At what biaxial strain in the (0001) plane does HfSeS (P3m1) have a density of 7.066 g/cm³, within 0.008 g/cm³? PBE+D3(BJ) runs in VASP are used to find out. At -0.5, 0, +0.5 and +1 % a run is possible, and at no other setting.

Starting at 0 % yields 7.010 g/cm³.

So far the result is too low, and stretching a crystal usually lowers its density. That points to −0.5 %, which gives 7.067 g/cm³.

This lies within the tolerance. Done in two runs.

Exactly 7.066 g/cm³ lies at about −0.491 %, interpolating between runs.